**Strain along [1-100] under uniaxial stress as a control parameter for the volume per atom of InSb (wurtzite)**

Calculations with PBE in VASP 6.6.1 are used to locate the strain along [1-100] under uniaxial stress at which InSb (wurtzite) has a volume per atom of 36.703 Å³, within 0.030 Å³. Calculations are available only at -0.8, 0, +0.8 and +1.6 %.

A first calculation at +0.8 % yields 36.652 Å³.

It is known that stretching a crystal usually gives it more volume. Given a result that is too low, the search continued with +1.6 %, which gave 36.797 Å³.

The neighbouring settings +0.8 % and +1.6 % give results on either side of 36.703 Å³, both outside the tolerance. No setting in the search satisfies it. The best available is +0.8 %, with 36.652 Å³, while a linear estimate puts the target at about +1.08 %.